The question is which of 10 crystals of three elements has a band gap of 0.52 eV, within 0.10 eV. I calculated the band gap one candidate at a time with PBEsol+D3 in GPAW 26.7.0. Here is the formation energy for each candidate, taken from earlier calculations:

```
candidate,formation energy (eV/atom)
MgPbAs2 (P3m1),-0.08
AgGaS2 (I-42d),-0.60
SiGe5Sn2 (P3m1),0.07
AlGaCl6 (C2),-1.47
Ba4SeS3 (Pm-3m),-2.15
In2SeS (R3m),-0.55
Mg3ZnS4 (P-43m),-1.32
Al4Sb3As (Amm2),-0.16
GaInS2 (P-3m1),-0.65
GaIn3H12 (R-3m),0.27
```

I chose the next candidate using a trend from earlier results: for crystals of three elements, a higher formation energy mostly means a smaller band gap. I began with AgGaS2. Its band gap comes out at 0.92 eV. This is too high, so a crystal with a higher formation energy is next: Al4Sb3As, with -0.16 eV/atom. It gives 0.50 eV. This crystal is the one I was searching for.